# Volume per atom of Si5SnC4 (Cm) as a function of strain along [100] under uniaxial stress

At which strain along [100] under uniaxial stress does Si5SnC4 (Cm) attain a volume per atom of 13.350 Å³, to within 0.010 Å³? This was determined from PET-OMat-S calculations performed with UPET 0.3.1. Calculations are available only at the following settings: -2, -1, 0, +1 and +2 %.

The first setting, +1 %, gives a value of 13.391 Å³.

It is known that stretching a crystal usually gives it more volume. As the value so far was too high, the search moved to 0 %, where the result was 13.346 Å³. The result is within the tolerance, so no further runs were required.